Locating a crystal with a chosen ionisation energy among films with (001) faces

The question here is which of 13 films with (001) faces has an ionisation energy of 4.7 eV to within 0.2 eV. We calculate the ionisation energy candidate by candidate with PBEsol, using GPAW. Earlier calculations give the mean nearest-neighbour distance for every candidate, as summarised in the following table.

\begin{tabular}{lrrr}
\hline
candidate & crystal structure & film & mean nearest-neighbour distance (Å) \\
\hline
SnO2(001) & rutile & 6.4 Å & 1.9834 \\
Rb2KI3(001) & – & 10 Å, Rb at the surface & 3.4960 \\
CsCl(001) & – & 14 Å, Cs at the surface & 3.4085 \\
GaAs(001) & Pa-3 & 10.4 Å & 2.4213 \\
PbF2(001) & Pnma & 3.8 Å & 2.2819 \\
Na3AsS4(001) & I-43m & 10.5 Å & 2.4348 \\
ZrTiO4(001) & I4\_1/a & 7.8 Å & 1.8845 \\
BaPtGe(001) & P2\_13 & 6.7 Å & 2.6140 \\
NaBr(001) & rock salt & 5.9 Å & 2.9110 \\
NiWO4(001) & P2/c & 9.8 Å & 1.8464 \\
NaAsF6(001) & Fm-3m & 4.0 Å & 1.8256 \\
CaTe(001) & rock salt & 18.9 Å & 3.1221 \\
KNaTe(001) & Pnma & 4.6 Å & 3.0997 \\
\hline
\end{tabular}

Earlier work on films with (001) faces shows that their mean nearest-neighbour distance and ionisation energy mostly move in opposite directions: a larger mean nearest-neighbour distance tends to mean a lower ionisation energy. This informs our choice.

We begin with NiWO4(001), whose ionisation energy comes out at 6.3 eV. This is too high, so we turn to a crystal with a larger mean nearest-neighbour distance: GaAs(001), whose mean nearest-neighbour distance is 2.4213 Å. It gives 4.8 eV. That result lies within the tolerance, which makes this crystal the one sought. The search took two runs in total.